For W2MoSe3S3 (single layer), we seek the share of S replaced by Te giving a mean nearest-neighbour distance of 2.4347 Å, with a tolerance of 0.0070 Å, from PET-OMAD-S calculations carried out in UPET 0.3.1. Calculations are available only at 0, 33.3, 66.7 and 100 %.

The first run, at 100 %, gives 2.5824 Å. The first run sat at the edge of the available settings and exceeded the target. The search therefore moved inward to 33.3 %, where the result was 2.4842 Å. The change went the right way but fell short. Continuing to 0 % gives 2.4339 Å. The target of 2.4347 Å is thus met within the tolerance, and the search stops here.